We seek, among 8 crystals that contain zinc, a crystal with a band gap of 0.924 eV to within 0.100 eV. Each candidate is calculated in turn with HSE06@PBE, using GPAW 26.7.0. The geometries on which these values rest were obtained earlier by relaxation with PBE.

For guidance we have the mean atomic mass of each candidate, which is known in advance and given in the following table.

```
candidate     structure  mean atomic mass (u)
Ba2ZnMoO6         Fm-3m                 53.20
Zn2TeS            P-4m2                 72.60
Li4Zn3CdP4        P-43m                 38.35
Mg3Zn5O8             Pm                 32.99
ZnAl2S4          spinel                 35.37
LiZnSb           P6_3mc                 64.69
Ba2ZnHgO4            P2                 75.58
Ba4Zn2Bi2AsP         Cm                120.39
```

Earlier results for crystals that contain zinc show that those with a higher mean atomic mass mostly have a smaller band gap. This guides the choice among the candidates.

The first candidate is ZnAl2S4, whose band gap comes out as 3.415 eV.

As the last result is too high, we move to Ba2ZnHgO4, whose mean atomic mass is higher at 75.58 u, and obtain 2.896 eV.

Since the result exceeds the target, we turn to a higher mean atomic mass and take Ba4Zn2Bi2AsP, with 120.39 u, which gives 0.869 eV.

This time the target is met: Ba4Zn2Bi2AsP gives 0.869 eV, found after three runs.